For LuNbO4 (P-4m2), the lattice parameter a should reach 3.5230 Å, within 0.0010 Å. The pressure needed is found with PW91 in Quantum ESPRESSO. The choice is limited to 0, 1.5, 3, 4.5 and 6 GPa, since runs are possible only there.

The search starts at 0 GPa, which gives 3.5519 Å. So far the result is too high, and pressure usually shortens the lattice parameters. The search therefore continues with 3 GPa, giving 3.5373 Å.

A linear estimate from the last two runs puts the target near 5.9 GPa. The closest available setting is 6 GPa, which gives 3.5235 Å. This is within the tolerance, so the search ends after three runs.